This brief records a search among 10 crystals of space group R3 for a formation energy of −0.6503 eV/atom (tolerance 0.0900 eV/atom). Each candidate is calculated in turn with MACE 0.3.16 at the MACE-MPA-0 level.

The mean nearest-neighbour distance of each candidate is known from earlier calculations and is listed below.

| candidate | mean nearest-neighbour distance (Å) |
|---|---|
| AlGa4In3O12 | 1.975 |
| LaLuScAlO6 | 2.043 |
| HfTiAlCuO6 | 1.939 |
| LiTaO3 | 1.926 |
| Cd3Se2S | 2.632 |
| LiPb2BiO6 | 2.199 |
| TiAlBi2O6 | 2.033 |
| Li2NbAsO6 | 1.925 |
| AlGa2InO6 | 1.948 |
| Pt3RuSi3Ge | 2.510 |

Previous calculations on crystals of space group R3 show that a higher formation energy is mostly found together with a larger mean nearest-neighbour distance. The next candidate is chosen with this in mind.

1. Calculation begins with LaLuScAlO6, which gives −3.4362 eV/atom.
2. The value lies below the target. Moving to a larger mean nearest-neighbour distance, the next choice is Cd3Se2S (mean nearest-neighbour distance: 2.632 Å), with the result −0.6385 eV/atom.

With this result inside the tolerance, the crystal is identified and the search stops.